We want the strain along [001] under uniaxial stress at which PtS (P4_2/mmc) has a band gap of 0.560 eV, within 0.010 eV. To find it, runs are made with revTPSS in VASP. Runs are possible at -2.25, -1.5, -0.75 and 0 % and at no other settings.

The first run, at 0 %, gives 0.543 eV.

With the first run already at an end of the range and its value too low, there was just one direction left to go. Moving that way to -0.75 % gave 0.591 eV. The target of 0.560 eV lies between the results for -0.75 % and 0 %, which are neighbouring settings, yet neither result falls within the tolerance. The closer of the two is 0 %, with 0.543 eV. A straight line between the two results reaches the target at about -0.27 %.